We look for a crystal with a net spin moment per atom of 1.20 μB within 0.08 μB among 12 crystals of space group P3m1. Each candidate gets its own PBEsol calculation in VASP. Earlier calculations give the volume per atom of each candidate, as the following table lists.

```
candidate	volume per atom (Å³)
Mn5HgTe4Se2	29.161
MnFeNi9Pt	11.079
ZnCd2CuO4	13.726
Al3CoPt4	14.198
Co3Ir	11.601
In2CoNi2	15.333
MnFePd	13.297
TiTa2AlCo8	11.857
MnCdS2	22.946
EuSnN2	17.585
Mn2SeS	22.953
EuSiCO	15.844
```

To choose candidates, we use a trend from earlier results: among crystals of space group P3m1, a larger volume per atom mostly comes with a larger net spin moment per atom. The first candidate is Al3CoPt4, and its net spin moment per atom comes out as 0.14 μB. The value lies below the target, so the next candidate has a larger volume per atom: MnCdS2 at 22.946 Å³, giving 1.25 μB. With this the target 1.20 μB is reached, and this crystal is our answer. The search uses two runs.